The question here is which biaxial strain in the (001) plane sets the volume per atom of Ti2CuS4 (spinel) to 18.18 Å³, within 0.03 Å³, and we answer it with MACE-MPA-0 calculations in MACE. Only the settings -2, -1, 0, +1 and +2 % are open to calculation.

Our first run uses 0 % and returns 18.07 Å³.

The current result is too low. It is known that stretching a crystal usually gives it more volume. The search accordingly steps to +2 %, where the value becomes 18.33 Å³.

A linear estimate from the last two runs places the target near +0.8 %. We run at +1 %, the closest setting available, and obtain 18.19 Å³.

This lies within the tolerance of the target, so the search ends.